I looked for one of 12 crystals that contain hafnium with a band gap of 2.572 eV within 0.200 eV, calculating the candidates one by one with LDA in GPAW. For guidance, the table below gives the known mean atomic mass of each candidate.

```
candidate	structure	mean atomic mass (u)
ZrHfO4	Pc	55.62
HfSeS	P3m1	96.51
HfTiPb2O6	Fm-3m	73.68
Hf3Ge3N8	P-6	61.82
Hf2CN4	P-3m1	60.72
ZrHf3O8	P-4m2	62.89
ZrHfC2	R-3m	73.43
HfTiPb2O6	I4/m	73.68
ZrHfSi2O8	I-4m2	37.82
Hf2Co4SiGe	P4/mmm	86.68
HfTiTaN3	P3m1	74.89
HfN	WC type	96.25
```

I chose candidates with one trend in mind: in earlier results for crystals that contain hafnium, those with a higher mean atomic mass tend to have a smaller band gap. The first candidate was HfSeS, with a band gap of 0.320 eV. That is too low, so the next candidate had a lower mean atomic mass: HfTiTaN3, at 74.89 u. It gave 0.000 eV. The value for HfTiTaN3 moved away from the target rather than towards it, a sign that the mean atomic mass alone doesn't decide things. Since the result is below the target, I picked ZrHfO4, whose mean atomic mass is lower, at 55.62 u. It came out at 3.735 eV. A linear estimate based on the last two runs points to a mean atomic mass of about 61.62 u, so I took Hf3Ge3N8, whose mean atomic mass of 61.82 u is the nearest remaining. It gave 1.638 eV. A linear estimate from the last two points suggests a mean atomic mass of roughly 59.06 u. The closest remaining candidate is Hf2CN4 at 60.72 u, which gave 2.477 eV. So this is the crystal in question, and the search ended after five runs.